Crystals that contain scandium: selection of a candidate by transverse speed of sound

The task is to identify which of 11 crystals that contain scandium has a transverse speed of sound of 3.7 km/s, within 0.2 km/s. The transverse speed of sound is calculated with PET-OMat-S in UPET, one candidate at a time. The candidates and their volume per atom, as known from earlier calculations, are given in the table below.

| candidate | volume per atom (Å³) |
|---|---|
| Sc4AlGaN6 (Cmmm) | 10.9 |
| Sc2ZrNbAg4 (Pmm2) | 19.5 |
| ScZr3N (Cmcm) | 19.3 |
| Sc3TiN4 (Pm-3m) | 11.0 |
| YSc3InN5 (Cmmm) | 12.6 |
| Y6ScInN8 (R-3m) | 14.1 |
| Y3Sc2InN6 (P2/m) | 13.5 |
| Sc4AlN5 (R-3m) | 10.9 |
| MgScTlAg (F-43m) | 21.0 |
| Sc3InC (Pm-3m) | 18.9 |
| ScAl2 (cubic Laves) | 18.2 |

Earlier results for crystals that contain scandium show that those with a larger volume per atom mostly have a lower transverse speed of sound. This guides the choice of candidates. The first calculation, for ScZr3N, gives 3.0 km/s. Since the result is too low, the search moves to a smaller volume per atom. The candidate ScAl2, whose volume per atom is 18.2 Å³, gives 4.9 km/s. A linear estimate from the two latest results gives a volume per atom of approximately 18.9 Å³. Of the candidates not yet calculated, Sc3InC lies nearest at 18.9 Å³, and it yields 4.2 km/s. The screening stops here without a result. Taken together, the computed values and the selection rule indicate a volume per atom between 18.9 Å³ and 19.3 Å³ for the wanted crystal, and none of the candidates still untried lies in that range. The value closest to the target of 3.7 km/s was 4.2 km/s, obtained for Sc3InC.